This search looked for a crystal among 9 crystals of space group F-43m that contain germanium whose density was 9.0 g/cm³ to within 0.3 g/cm³. Each candidate was calculated separately with MACE-MPA-0 in MACE. Each candidate is listed below with its mean atomic mass, which was known before the search.

```
candidate  mean atomic mass (u)
TiGeO4                    30.75
SiGeO4                    27.45
SiGe6O8                   39.46
MnNiRuGe                  71.83
CdFe4GeO8                 38.32
MnCoAuGe                  95.87
MnCoPtGe                  95.40
MnAgPtGe                 107.63
BeCoNiGe                  49.82
```

Candidates were picked using a trend seen in earlier results for crystals of space group F-43m that contain germanium, where those with a higher mean atomic mass mostly showed a higher density.

The first candidate was MnCoPtGe, with a density of 11.5 g/cm³.

Since the last result exceeded the target, MnNiRuGe was tried next, as its mean atomic mass of 71.83 u was lower. It gave 9.1 g/cm³.

MnNiRuGe reached the target of 9.0 g/cm³ with a result of 9.1 g/cm³.